This section determines the biaxial strain in the (0001) plane for which AlBiO3 (R3m) attains a volume per atom of 11.18 Å³, to within 0.02 Å³, using PBEsol calculations in Quantum ESPRESSO. For this question, the available settings are 0, +0.5, +1 and +1.5 %. Runs at any setting in between cannot be made.

The first calculation, at 0 %, gives 11.05 Å³. So far the value is too low. Since stretching a crystal usually gives it more volume, the next setting should lie on the side that corrects this, and +0.5 % was chosen. It gave 11.14 Å³.

Since the target has not yet been reached but the direction is correct, the next calculation goes further, to +1.5 %, and gives 11.34 Å³. Since the results at +0.5 % and +1.5 % bracket the target, a setting between them, +1 %, is tried next and gives 11.24 Å³. Since the target of 11.18 Å³ falls between the results for +0.5 % and +1 %, and these are neighbouring settings, no setting in between is available to try. Neither result is within the tolerance, so the search stops here. The better of the two is +0.5 %, with 11.14 Å³, and interpolating linearly gives about +0.70 % as the point where the target would be met.